The formation energy of crystals that contain lead: selection of a crystal with the wanted value

The search covers 12 crystals that contain lead, with a target formation energy of -1.530 eV/atom and a tolerance of 0.100 eV/atom. Calculations are made with LDA in VASP 6.6.1, one candidate at a time.

Values of volume per atom already calculated for the candidates are collected in the following table.

```
candidate     structure  volume per atom (Å³)
Pb2SeS             C2/c                26.347
Cr2WMoPb4O12     I4/mmm                11.786
SrCuPbO3           Imm2                14.082
BePbS2              R3m                21.348
V6SnPb             Pm-3                14.637
EuTi2PbO6         I-42m                11.511
SiSnPb2            P3m1                32.695
AlCo2Pb2          P-3m1                18.261
CdPbTeSe           P3m1                34.152
SrZr2PbO6        P4/mmm                13.862
SiPb3S8            R-3m                23.243
SrCaPb2O6          Imm2                14.005
```

For crystals that contain lead, earlier calculations indicate that the formation energy is mostly higher where the volume per atom is larger. Candidates are selected with this in mind.

1. The search starts with Cr2WMoPb4O12, for which -1.978 eV/atom is obtained.
2. Since the value is too low, SrCuPbO3 is calculated next for its larger volume per atom of 14.082 Å³. The result is -1.779 eV/atom.
3. From a straight line through the two latest results, a volume per atom of about 16.955 Å³ is expected. Of the remaining crystals, AlCo2Pb2 (18.261 Å³) is nearest, giving 0.066 eV/atom.
4. A linear estimate from the last two results places the target near a volume per atom of 14.646 Å³. The closest remaining candidate, V6SnPb at 14.637 Å³, yields 0.054 eV/atom.

The search is recorded as unsuccessful after four runs. The volume per atom of the wanted crystal should lie between 14.082 Å³ and 14.637 Å³, as inferred from the results and the rule that guided the search. Among the untried candidates, none has a volume per atom in that range. Of the computed crystals, SrCuPbO3 came closest, at -1.779 eV/atom.